Finding the pressure that gives W (bcc) a target volume per atom

Goal of this workflow: a volume per atom of 15.597 Å³ (within 0.020 Å³) for W (bcc), reached by adjusting the pressure. Each run is a PBEsol calculation in ABINIT. The set of settings that can be run is fixed to 0, 3, 6 and 9 GPa.

The first run, at 9 GPa, gives 15.328 Å³.

We know that pressure lowers the volume per atom. With the current value too low, the workflow steps to 3 GPa and obtains 15.591 Å³. That is close enough to 15.597 Å³, and the search ends after two runs.